# Search over share of La replaced by Y for a set mean nearest-neighbour distance of LaN (rock salt)

The task is to find the share of La replaced by Y for which the mean nearest-neighbour distance of LaN (rock salt) equals 2.42 Å, allowing 0.01 Å. Runs are done with AM05 in VASP. The available settings are 0, 25, 50, 75 and 100 %. No runs are possible between or beyond them.

Starting at 75 % gives 2.48 Å. Since the value is too high and one run cannot show the trend, a run at 50 % follows. It gives 2.53 Å.

The value moved the wrong way. Switched to the opposite side, 100 %, which gives 2.43 Å. Inside the tolerance, so search finished. Total: three runs.